For 11 crystals of space group Pm, the shear modulus is computed one by one with PET-OMat-S using UPET, until a value of 75.2 GPa within 3.0 GPa is found.

Earlier calculations have given the volume per atom for every candidate. These values are collected below.

```
candidate,volume per atom (Å³)
ZrPt7Si5Ge3,16.454
Al4B4P3N5,10.077
Al3In5Sb6As2,32.164
Y3Sc4GaN8,12.653
Fe3NiSb7As,20.087
NiPt3Si4,14.542
Co2Pt2Si3Ge,13.845
HfSi2GeSn2N8,14.013
Ni3Sn2BiSb,19.118
HfTiCN,11.110
Fe3CoNi4,10.585
```

Among crystals of space group Pm, those with a larger volume per atom have mostly been found to have a lower shear modulus. The choice is guided accordingly.

1. The first crystal calculated is Y3Sc4GaN8, with a shear modulus of 92.1 GPa.
2. As the value lies above the target, NiPt3Si4 is selected, having a larger volume per atom of 14.542 Å³. It gives 64.3 GPa.
3. By a straight line through the last two points, the target lies near a volume per atom of 13.801 Å³. Co2Pt2Si3Ge, with 13.845 Å³, comes closest and gives 73.9 GPa.

This is the crystal that was sought, and the search ends after three runs.